The biaxial strain in the (100) plane at which the mean nearest-neighbour distance of In6Sb3As2P (Cm) reaches 2.773 Å, within 0.001 Å, is sought by calculations with r2SCAN in VASP. Only the settings -1, -0.5, 0, +0.5 and +1 % are available for runs.

A value of 2.778 Å results from the initial run at 0 %. Because stretching a crystal usually moves its atoms apart, and the value so far is too high, the search was moved to −1 %. A value of 2.767 Å was found. A straight line through the last two runs reaches the target at about −0.45 %. The nearest available setting, −0.5 %, gives 2.773 Å. With this, 2.773 Å is reached within the tolerance, and no further setting is tried.